The question here is the pressure at which the density of Ti4CrN5 (R-3m) comes to 5.636 g/cm³, within 0.010 g/cm³. It is answered by calculations with MACE-MPA-0 in MACE 0.3.16. Calculations can be done at 0, 3, 6 and 12 GPa and at no other setting.

A first calculation at 0 GPa yields 5.573 g/cm³. It is known that pressure raises the density. With the current value too low, the search continues at 3 GPa, which yields 5.642 g/cm³. This agrees with 5.636 g/cm³ to within the tolerance, and the search is complete.